**A search over the biaxial strain in the (111) plane for a chosen mean nearest-neighbour distance of RbCl (CsCl type)**

We determine, through calculations with SevenNet-0+D3(BJ) in SevenNet 0.13.0, the biaxial strain in the (111) plane at which the mean nearest-neighbour distance of RbCl (CsCl type) equals 3.35 Å within 0.01 Å. Only the settings 0, +1, +2 and +3 % were available for the calculations, and any answer must be drawn from them.

A first calculation at 0 % gives 3.40 Å. With the first run at a limit of the range and its value too high, the search could move in one direction only. It turned next to +1 %, and the result was 3.37 Å. A straight line through the last two runs reaches the target at about +1.7 %. The nearest available setting is +2 %, which gives 3.34 Å. The value is therefore acceptable, and the search concludes after three runs in total.